Which of 13 crystals that contain oxygen has a maximum zone-centre phonon frequency without LO shift of 835.61 cm⁻¹, within 20.00 cm⁻¹? The maximum zone-centre phonon frequency without LO shift is calculated with PET-OMAD-S in UPET 0.3.1, one candidate at a time.

Earlier calculations provide the mean nearest-neighbour distance of every candidate, listed below.

```
candidate         structure  mean nearest-neighbour distance (Å)
NbAlO4                 C2/c                                1.859
Ru3WO8                 C2/m                                1.943
WSb2O6                 Aea2                                1.937
Li2TiMoO6                R3                                1.857
MgHgO2                 R-3m                                2.005
Ba2LaTaO6               R-3                                2.170
LiPdClO6               P312                                1.784
BaTiO3                  R3m                                2.052
SrHfO3     cubic perovskite                                2.218
LaAgW2O8               C2/m                                1.919
SrW2O6                P-31m                                2.030
KSbO3                   R-3                                2.126
GeO2                 C222_1                                1.740
```

The choice is guided by earlier results for crystals that contain oxygen: where the mean nearest-neighbour distance is larger, the maximum zone-centre phonon frequency without LO shift is mostly lower.

WSb2O6 comes first and gives 981.53 cm⁻¹.

Too high, hence a larger mean nearest-neighbour distance. BaTiO3, at 2.052 Å, gives 512.55 cm⁻¹.

The last two results, joined by a straight line, reach the target at a mean nearest-neighbour distance of about 1.973 Å. Of the remaining crystals, Ru3WO8 with 1.943 Å is closest. It gives 783.89 cm⁻¹.

Search ended without a match after three runs. From the results and the search rule, the wanted crystal should have a mean nearest-neighbour distance between 1.937 Å and 1.943 Å, but no untried candidate falls in that range. Closest result: Ru3WO8, at 783.89 cm⁻¹.